The strain along [1-100] under uniaxial stress at which ZnCdSi2O6 (R3) reaches the wanted uniaxial stress

The aim was a uniaxial stress of 4.8 GPa for ZnCdSi2O6 (R3), within 0.9 GPa, by adjusting the strain along [1-100] under uniaxial stress. All runs were PBEsol calculations in the unnamed plane-wave code. I should mention that I'm limited to -3, -1.5, +1.5 and +3 %, and runs at any other setting aren't possible.

The first run, at −3 %, gave −8.7 GPa. Because more stretching needs more tensile stress, a value that is too low tells you which side of the range to search. I therefore went to +1.5 % and got 4.3 GPa. That falls within the tolerance, so no further runs were needed.